Data on Pb2SeS (P4/mmm): maximum zone-centre phonon frequency without LO shift versus biaxial strain in the (100) plane

This section follows a search for the biaxial strain in the (100) plane that brings the maximum zone-centre phonon frequency without LO shift of Pb2SeS (P4/mmm) to 117.92 cm⁻¹, with a tolerance of 1.00 cm⁻¹, based on LDA runs in CP2K 2026.2. Runs are available at -0.75, 0, +0.75 and +1.5 % and at no other settings, which means the setting in question can only be one of these.

At 0 %, the first value obtained is 109.61 cm⁻¹.

As the result is too low and the direction of change is not yet known, the next run is placed at +0.75 %, which yields 102.26 cm⁻¹.

A linear estimate from the last two results places the target near -0.85 %. The closest setting available is -0.75 %, where the value is 117.37 cm⁻¹.

That is close enough to 117.92 cm⁻¹ to fall within the tolerance, and no further runs were needed.